In this exercise we look for the biaxial strain in the (0001) plane at which Ti4Al2CN (P-3m1) has a density of 4.091 g/cm³, within 0.006 g/cm³. The calculations are done with PBEsol in CP2K 2026.2. In this exercise the calculations can be carried out only at the settings 0, +0.75, +1.5 and +2.25 %, so the answer must be chosen from among these values.

We begin at 0 % and obtain 4.219 g/cm³. At this stage the value is too high. It is known that stretching a crystal usually lowers its density, and so the setting +0.75 % should bring the value closer to the target. The run gives 4.176 g/cm³. A linear estimate from the last two points puts the target at roughly +2.23 %, so the next run is at +2.25 %, the nearest setting we can use. It yields 4.089 g/cm³. Since this is close enough to the target of 4.091 g/cm³, no further runs are needed.